# Which pressure brings Mn (bcc) to the wanted volume per atom

You wanted to know at which pressure Mn (bcc) has a volume per atom of 10.77 Å³, to within 0.02 Å³. I ran PBE in GPAW at several settings to find out. For the setting itself, the options are limited to 0, 3, 6 and 9 GPa.

Starting at 9 GPa, the calculation gave 10.65 Å³.

With the current value too low, and given that pressure lowers the volume per atom, the sensible next step was 3 GPa. It produced 10.88 Å³.

A linear estimate from the last two runs gives about 5.9 GPa. Running at 6 GPa, the nearest setting available, gave 10.76 Å³.

With that, the target of 10.77 Å³ is met within the tolerance, and the search is done.